The target is a formation energy of −0.336 eV/atom, with a tolerance of 0.020 eV/atom. There are 8 crystals of space group P-6m2 that contain germanium to choose from. Each formation energy comes from a PBE calculation in SIESTA 5.4.2. Each candidate has a known volume per atom from previous calculations. The table shows these values.

| candidate | volume per atom (Å³) |
|---|---|
| ZrWGe2 | 19.000 |
| Ni4SiGe | 11.458 |
| La2AgPtGe2 | 23.559 |
| ZrTiGe2 | 18.295 |
| La2ZnPtGe2 | 23.692 |
| HfTiGe2 | 18.024 |
| Sc2AgGeN4 | 13.357 |
| La2CdPtGe2 | 24.901 |

Candidates are chosen with one trend in mind. In earlier results for crystals of space group P-6m2 that contain germanium, those with a larger volume per atom mostly show a lower formation energy.

The first candidate is La2ZnPtGe2. Its formation energy comes out as −0.875 eV/atom.

This lies below the target. Next is Sc2AgGeN4, whose volume per atom is smaller, at 13.357 Å³. Its result is −0.695 eV/atom.

The value is too low. The next crystal, Ni4SiGe, has a smaller volume per atom of 11.458 Å³. The result is −0.343 eV/atom.

This crystal meets the target. No further candidates were checked.